This search covers 15 crystals that contain aluminium. It looks for an effective electron mass of 0.421 mₑ, within 0.030 mₑ. Each run is a PBE+D4 calculation in CP2K for a single candidate. The crystal structures had been relaxed with PBEsol before these calculations. Known values of the minimum direct gap from earlier calculations are listed for all candidates.

```
candidate           minimum direct gap (eV)
Al2Ga3Sb5 (R3m)                       0.417
BaAlGaO3F2 (P-62c)                    4.170
AlGa2N3 (P6_3mc)                      2.506
Mg2AlTlI8 (Cmmm)                      0.943
AlGa3As3P (R3m)                       0.952
Al4Ga4SbAs7 (Pm)                      0.423
Al2O3 (R-3c)                          6.118
Al3InN4 (P3m1)                        1.447
LaLuAl2O6 (I-42m)                     3.836
AlGa4As5 (I-4)                        0.679
Al2Ga3As5 (R3m)                       0.881
Mg2AlTlBr8 (Cmmm)                     1.655
AlAuF4 (Cmmm)                         0.846
AlGa5P4N2 (Cm)                        0.324
BaAlAsO3F2 (P-62c)                    2.579
```

Earlier results cover crystals that contain aluminium. Within this group, the effective electron mass is mostly larger when the minimum direct gap is larger. This trend guides the next choice. Run 1: Al2Ga3As5. Result: 0.058 mₑ. The result falls short. The search moves to a larger minimum direct gap. The candidate is AlGa2N3, at 2.506 eV. The result is 0.216 mₑ. The target should lie near a minimum direct gap of 4.614 eV, by a straight line through the last two results. BaAlGaO3F2 has 4.170 eV, the nearest value left. The calculation gives 0.410 mₑ. This crystal matches the target of 0.421 mₑ. The search is complete after three runs.